Among 9 films that contain arsenic, a crystal with a minimum direct gap of 0.42 eV is sought, within a tolerance of 0.04 eV. Each candidate is calculated in turn, with PBEsol in GPAW. For each candidate, the mean nearest-neighbour distance is available from earlier work and is summarised here.

\begin{tabular}{lrrr}
\hline
candidate & crystal structure & film & mean nearest-neighbour distance (Å) \\
\hline
InAs(110) & zinc blende & 10.8 Å & 2.619 \\
K2Be2AsP(11-20) & P-6m2 & 7.6 Å & 2.407 \\
CdGeAs2(110) & I-42d & 8.4 Å & 2.463 \\
Al2BiAs(11-20) & P3m1 & 8.5 Å & 2.516 \\
Ga2InAs3(100) & Imm2 & 4.1 Å & 2.447 \\
Ga3Sb2As(100) & Imm2 & 4.2 Å & 2.490 \\
Al3BiAs2(100) & I-4m2 & 8.3 Å & 2.498 \\
CaCd2As2(11-20) & P-3m1 & 8.7 Å & 2.721 \\
Ga2SbAs(11-20) & P3m1 & 4.2 Å & 2.461 \\
\hline
\end{tabular}

Earlier results for films that contain arsenic show that those with a larger mean nearest-neighbour distance mostly have a smaller minimum direct gap. This trend guides the choice of candidates here.

For K2Be2AsP(11-20), the first candidate, the calculation gave 1.52 eV.

The value lies above the target. The next calculation was for InAs(110), which has a larger mean nearest-neighbour distance (2.619 Å), and the result was 0.64 eV.

As the value is too high, the search moved to a larger mean nearest-neighbour distance, choosing CaCd2As2(11-20) (2.721 Å). The calculation gave 0.42 eV.

The result matches the target of 0.42 eV, so this is the crystal that was looked for. The search took three runs.